Among 11 crystals that contain nitrogen, we looked for a crystal whose phonon-limited hole mobility at 300 K came to 81.35 cm²/(V s), to within 7.00 cm²/(V s), running PBEsol in Quantum ESPRESSO 7.5 for one candidate at a time. For the mobility, the bands were fitted to HSE06 in VASP, and the electron–phonon couplings come from a GGA in Quantum ESPRESSO. From earlier calculations we already had the band gap of each candidate, listed below.

| candidate | band gap (eV) |
|---|---|
| Sc2GaN3 (I4/mmm) | 0.34 |
| YGaN2 (P-4m2) | 0.39 |
| Al2GaN3 (P3m1) | 2.93 |
| Li2ZrN2 (P-3m1) | 1.70 |
| ScAl2GaN4 (R-3m) | 1.23 |
| AlN (wurtzite) | 4.08 |
| GaB2PN2 (I-4m2) | 0.78 |
| Ca3SbN (Pm-3m) | 0.33 |
| Y2ScGaN4 (R-3m) | 0.50 |
| GaBPN (P3m1) | 0.45 |
| Zr2SN2 (P-3m1) | 0.53 |

Among crystals that contain nitrogen, earlier results showed a larger band gap mostly going with a lower phonon-limited hole mobility at 300 K, and that guided which candidate we picked.

We started with AlN, which gave 69.64 cm²/(V s). With the result below the target, we chose Al2GaN3, which had a smaller band gap at 2.93 eV, and got 31.55 cm²/(V s). This time the rule of thumb failed. Al2GaN3 took us further from the target, so the band gap was not all that counted. We kept going. Since the result was below the target, we moved to a smaller band gap and took ScAl2GaN4 (1.23 eV), which gave 100.62 cm²/(V s). From the last two results, a straight line gave about 1.70 eV as the band gap to aim for. Among the remaining crystals Li2ZrN2 was closest, at 1.70 eV, and it gave 78.34 cm²/(V s). That result met the target, and we were done after four runs.